Which of 13 crystals that contain palladium has a shear modulus of 15.5 GPa within 0.8 GPa? The shear modulus is calculated with CHGNet 0.3.0 in the chgnet package, one candidate at a time.

Earlier calculations give the following values of mean nearest-neighbour distance for the candidates.

```json
[
  {"candidate": "Au3Pd", "structure": "Cu3Au type", "mean nearest-neighbour distance (Å)": 2.91},
  {"candidate": "CdPd", "structure": "WC type", "mean nearest-neighbour distance (Å)": 2.83},
  {"candidate": "CaPd5", "structure": "P6/mmm", "mean nearest-neighbour distance (Å)": 2.77},
  {"candidate": "Co3CuPd4O8", "structure": "R-3m", "mean nearest-neighbour distance (Å)": 1.95},
  {"candidate": "MgPd3", "structure": "Cu3Au type", "mean nearest-neighbour distance (Å)": 2.81},
  {"candidate": "CoCu3Pd4O8", "structure": "R-3m", "mean nearest-neighbour distance (Å)": 1.95},
  {"candidate": "Mg2Pd", "structure": "antifluorite", "mean nearest-neighbour distance (Å)": 2.75},
  {"candidate": "Be5Pd", "structure": "F-43m", "mean nearest-neighbour distance (Å)": 2.24},
  {"candidate": "LaPd3", "structure": "Cu3Au type", "mean nearest-neighbour distance (Å)": 2.99},
  {"candidate": "Cd3Pd", "structure": "Cu3Au type", "mean nearest-neighbour distance (Å)": 3.01},
  {"candidate": "Au3Pd", "structure": "P-6m2", "mean nearest-neighbour distance (Å)": 2.86},
  {"candidate": "AuPd3", "structure": "Cmmm", "mean nearest-neighbour distance (Å)": 2.82},
  {"candidate": "Cu3Pd", "structure": "Cu3Au type", "mean nearest-neighbour distance (Å)": 2.63}
]
```

Among crystals that contain palladium, a larger mean nearest-neighbour distance has mostly gone with a lower shear modulus in earlier results. The choice is guided by this.

The first candidate, CaPd5, gives 29.4 GPa.

Too high. The next candidate has a larger mean nearest-neighbour distance: Cd3Pd, at 3.01 Å, gives 11.2 GPa.

Too low. The next candidate has a smaller mean nearest-neighbour distance: Au3Pd (P-6m2), at 2.86 Å, gives 7.2 GPa.

The result for Au3Pd (P-6m2) moved away from the target, against the rule of thumb, so the mean nearest-neighbour distance is not all that counts. The search continues. A smaller mean nearest-neighbour distance should raise the result, so MgPd3 (2.81 Å) is calculated next, giving 23.7 GPa.

Being too high, the result calls for a larger mean nearest-neighbour distance. CdPd, with 2.83 Å, gives 15.2 GPa.

It is thus the crystal sought, identified after five runs.